At what share of F replaced by O is the lattice parameter a of Ag2F (CdI2 type) 3.214 Å, to within 0.008 Å? We find out with SevenNet-l3i5 calculations in SevenNet. Runs are possible only at 0, 25, 50, 75 and 100 %.

A run at 50 % opens the search with 3.163 Å. The value is too low. To learn which way it moves, we run at 0 % as well and obtain 3.059 Å.

A straight line through the last two runs reaches the target near 75 %. The nearest available setting is 75 %, which gives 3.176 Å. The last two runs, joined by a straight line, point to about 99 %. The next run, at 100 %, the nearest available setting, gives 3.210 Å. The value falls within the tolerance. No further run is needed.